Calculations with PET-MAD-S 1.6 in UPET 0.3.1 were used to find at which share of Cd replaced by Zn the lattice parameter b of Cd5SeS4 (Imm2) came to 19.6951 Å, within 0.0500 Å. Calculations could be carried out only at 0, 20, 60, 80 and 100 %.

The run at 100 % came first and gave 19.2686 Å. At the outermost setting, the first run had returned a value below the target. The search continued on the one remaining side with 80 %, which gave 19.6042 Å. The change was in the right direction but too small. A run further along, at 20 %, gave 20.6729 Å. The runs at 20 % and 80 % enclosed the target. A run at 60 %, lying between them, gave 19.8415 Å. No setting met the tolerance. The target of 19.6951 Å fell between the results for the neighbouring settings 60 % and 80 %, yet both missed it. 80 % came closest, at 19.6042 Å. Linear interpolation between the two placed the target at about 72 %.